The task is to find the share of Ti replaced by Nb at which ZrTi2 (P-6m2) has a volume per atom of 18.41 Å³. A deviation of 0.03 Å³ is allowed. Each run uses PET-OMAD-S in UPET. Settings in between cannot be run. The allowed settings are 0, 25, 50, 75 and 100 %.

A first run at 75 % gives 18.72 Å³. We are above the target. With one run, the trend is unknown. The next run is at 100 % and gives 18.92 Å³. A straight line through the last two runs reaches the target at about 36 %. The nearest available setting is 25 %. It gives 18.43 Å³. This value is close enough to the target. No further runs are needed.

All runs just described are gathered in the table below. Read it from top to bottom to follow the order of the work.

```
share replaced (%)	volume per atom (Å³)
75	18.72
100	18.92
25	18.43
```